## Search for a target formation energy among crystals of space group C2/m that contain nitrogen

Among 9 crystals of space group C2/m that contain nitrogen, one with a formation energy of −0.22 eV/atom within 0.05 eV/atom is sought. Candidates are calculated one after another using PBE+D3(BJ) in VASP.

The volume per atom of every candidate is known from earlier calculations and is given in the following table.

```
candidate  volume per atom (Å³)
HgSe3N                   21.452
CuTe2C2N2                20.099
ZrSnN2Cl2                17.526
AlB3N4                    9.719
ZnSe3N                   19.486
Li2N3                     8.756
B2PN                     11.994
CdSe3N                   21.637
ZnS3N                    16.814
```

The choice of candidates rests on a trend seen in earlier results for crystals of space group C2/m that contain nitrogen, where a larger volume per atom mostly comes with a higher formation energy.

For the first candidate, ZnSe3N, the calculation gives 0.26 eV/atom.

As the result exceeds the target, the next candidate has a smaller volume per atom. This is ZnS3N, at 16.814 Å³, which gives 0.07 eV/atom.

A straight line through the last two results places the target at a volume per atom of about 12.736 Å³. Of the remaining candidates, B2PN comes closest (11.994 Å³) and gives −0.25 eV/atom.

The result matches the target of −0.22 eV/atom within the tolerance, so this is the crystal that was looked for.